Selecting one of the crystals that contain sulfur by its effective hole mass

The question was which of 13 crystals that contain sulfur had an effective hole mass of 1.6 mₑ, within 0.1 mₑ. The effective hole mass was calculated with PBE+D3 in SIESTA, one candidate at a time. Values of the minimum direct gap, known for each candidate from earlier work, are given in the table below.

```
candidate	minimum direct gap (eV)
Ga4TeSeS2 (P3m1)	0.397
MgHgS2 (R3m)	0.932
Cd3HgSeS3 (Pm)	0.582
InAgTeS (I2_12_12_1)	0.358
BaS (rock salt)	2.458
Mg6TeSeS4 (R3)	2.707
Mg2CdHg2S5 (I-4m2)	1.117
SiS2 (Ibam)	2.880
MgCd5Se4S2 (P3m1)	1.018
Mg2HgS3 (P6_3mc)	1.402
CuH4C5SN3 (P2_1)	1.256
MgHgS2 (P-4m2)	1.346
ZnCd5Se4S2 (P3m1)	0.847
```

In choosing among the candidates, use was made of earlier results for crystals that contain sulfur: those with a larger minimum direct gap had mostly shown a larger effective hole mass. The search began with ZnCd5Se4S2, which gave 0.3 mₑ. Too low a value led to Mg6TeSeS4, whose minimum direct gap of 2.707 eV was larger. The calculation gave 0.8 mₑ. This was too low, so a crystal with a larger minimum direct gap was taken next: SiS2, whose minimum direct gap was 2.880 eV. It gave 1.6 mₑ. This crystal matched the target, and the search was complete after three runs.